### Which of the crystals of space group Pmm2 has the wanted formation energy

The task is to find a crystal with a formation energy of -0.5160 eV/atom, within 0.0500 eV/atom, among 11 crystals of space group Pmm2. Each candidate is calculated separately with PBEsol in GPAW. Earlier calculations give the mean nearest-neighbour distance of every candidate. These values are collected in the following table.

```
candidate,mean nearest-neighbour distance (Å)
Nb3Zn,2.6492
AlGaTeS2,2.3496
TiNbN2,2.1637
In8SbAs6P,2.6187
TaNbP2,2.5212
LaAuBiSb,3.0591
Li2ScTa,2.7496
HfTi2VSi4,2.5610
CdCuSeS,2.3459
Cd4TeSe3,2.6515
TaMoCN,2.1963
```

Earlier work on crystals of space group Pmm2 shows a common tendency. Those with the larger mean nearest-neighbour distance mostly also have the higher formation energy. The next candidate is chosen with this in mind.

1. We begin with TaNbP2, which gives -1.0737 eV/atom.
2. The value lies below the target. A larger mean nearest-neighbour distance is called for, and Cd4TeSe3, at 2.6515 Å, gives -0.5105 eV/atom.

This meets the target of -0.5160 eV/atom within the tolerance. The crystal sought has been found after two runs.